Find one of 12 sheets that contain tellurium whose band gap is 0.524 eV, within 0.040 eV. You compute the candidates one after another using PBEsol+D3(BJ) in SIESTA 5.4.2.

The table below lists the mean nearest-neighbour distance of each candidate, taken from earlier calculations.

| candidate | form | mean nearest-neighbour distance (Å) |
|---|---|---|
| BiSbTe3 | 3 layers | 3.05 |
| Sb2As2Te5Se | 2 layers | 2.86 |
| HgPbTeSe | single layer | 2.80 |
| Bi6Te5Se3S | single layer | 2.98 |
| Ga2In2TeSe3 | single layer | 2.54 |
| InTe | 2 layers | 2.80 |
| Bi2TeSeS | single layer | 2.88 |
| Bi2Te2Se | single layer | 3.00 |
| Bi3SbTe6 | 2 layers | 3.05 |
| Bi2Te3 | 3 layers | 3.08 |
| BiSbTe2Se | 3 layers | 2.97 |
| In4TeSe2S | single layer | 2.63 |

Earlier results for sheets that contain tellurium show that a larger mean nearest-neighbour distance mostly goes with a smaller band gap. We use this to choose the next candidate.

For Bi2Te2Se, the first candidate, you obtain 1.199 eV. The result lies above the target. You move to a larger mean nearest-neighbour distance and pick Bi2Te3 (3.08 Å), which yields 0.489 eV. The value is close enough to 0.524 eV, so this crystal is the answer.